Among 13 films that contain oxygen, we search for one with an electron affinity of 2.59 eV, within 0.20 eV, calculating each candidate in turn with HSE06 in the unnamed code. A prior relaxation with PBEsol fixes the crystal structures used here. Each candidate's band gap comes from earlier calculations and appears in the table below.

```
candidate          crystal structure                     film  band gap (eV)
LaBiO4(001)                        –   10 Å, O at the surface           1.92
La5Bi5S2O18(001)                   –   10 Å, S at the surface           1.25
NbAlO4(100)                     P2_1                   14.6 Å           4.02
Ba3Sc2O6(101)                 I4/mmm                   12.1 Å           3.95
La5Bi5Se2O18(001)                  –  10 Å, Se at the surface           0.94
Sr2SO3(100)                        –   10 Å, S at the surface           3.25
Na3VO4(100)                    I-42m                   12.5 Å           3.87
HfO2(110)                          –   11 Å, O at the surface           5.20
Ti2SeO3(001)                       –   9 Å, Se at the surface           2.71
Ti2SO3(001)                        –    9 Å, S at the surface           3.17
SrO2(100)                          –   10 Å, O at the surface           4.00
TaCrO4(100)                   Pmn2_1                    9.1 Å           2.79
CoAgO2(11-20)               P6_3/mmc                    7.1 Å           1.81
```

Among films that contain oxygen, a larger band gap mostly goes with a smaller electron affinity, according to earlier results. The search uses this to pick its next candidate.

The search starts with TaCrO4(100). Its electron affinity is 3.87 eV.

Too high. We turn to Na3VO4(100), whose band gap is larger at 3.87 eV, and obtain 2.58 eV.

The result meets the target of 2.59 eV, so this crystal is the answer.